The question was which biaxial strain in the (0001) plane gave CaTiCo10 (P6/mmm) a mean nearest-neighbour distance of 2.44 Å, within 0.01 Å. It was answered with calculations using PET-OMat-S in UPET. Runs were possible only at the following settings: -4.5, -3, -1.5 and 0 %.

The first run, at 0 %, gave 2.46 Å.

At this point the result was too high. It is known that stretching a crystal usually moves its atoms apart. The search therefore moved to −1.5 %, which gave 2.44 Å.

This value was accepted as within the tolerance, which ended the search.